Finding the biaxial strain in the (10-10) plane that gives LiTaO3 (R3c) a chosen in-plane stress

For LiTaO3 (R3c), what biaxial strain in the (10-10) plane gives an in-plane stress of -4.79 GPa within 0.50 GPa? Calculations with PET-MAD-S 1.6, done in UPET 0.3.1, will tell us. Only a fixed set of settings is available for the runs, namely -1.6, -0.8, +0.8 and +1.6 %.

The first run, at +0.8 %, gives 2.24 GPa.

The result so far is too high. Since more stretching needs more tensile stress, the next setting should lie on the side that corrects this, so we ran -0.8 %, which gave -2.44 GPa.

Assuming the result changes linearly through the last two runs, the target lies at about -1.60 %. Using the nearest possible setting, -1.6 %, we obtain -4.93 GPa.

That is close enough to the target of -4.79 GPa, and no further runs were needed. In total the search took three runs.